Among 12 crystals that contain aluminium, find one with a minimum direct gap of 5.2 eV (tolerance 0.1 eV). Calculations: rSCAN in VASP 6.6.1, one candidate per run.

The mean atomic mass is already known for each candidate:

<table>
<tr><th>candidate</th><th>structure</th><th>mean atomic mass (u)</th></tr>
<tr><td>AlGaSbAs</td><td>P3m1</td><td>73.35</td></tr>
<tr><td>AlInO3</td><td>C2/m</td><td>37.96</td></tr>
<tr><td>AlGaInSb3</td><td>P3m1</td><td>96.13</td></tr>
<tr><td>AlGa2P3</td><td>I-4m2</td><td>43.23</td></tr>
<tr><td>AlGaCu2Se4</td><td>I-4</td><td>67.46</td></tr>
<tr><td>Al2Si2O7</td><td>Fd-3m</td><td>20.19</td></tr>
<tr><td>BaZrAl2O6</td><td>P4/mmm</td><td>37.85</td></tr>
<tr><td>Sc3Al2BN6</td><td>P3m1</td><td>23.64</td></tr>
<tr><td>AlSb</td><td>zinc blende</td><td>74.37</td></tr>
<tr><td>Al2GaInSb4</td><td>R3m</td><td>90.69</td></tr>
<tr><td>ScAlN2</td><td>R-3m</td><td>24.99</td></tr>
<tr><td>Al3B2As3P2</td><td>R3m</td><td>38.93</td></tr>
</table>

Earlier results for crystals that contain aluminium show that a higher mean atomic mass mostly goes with a smaller minimum direct gap, which guides the choice here. AlSb goes first and gives a minimum direct gap of 2.0 eV. Fell short. Next, Al2Si2O7, whose mean atomic mass is lower at 20.19 u, gives 5.2 eV. So this one matches 5.2 eV, and the search ends here.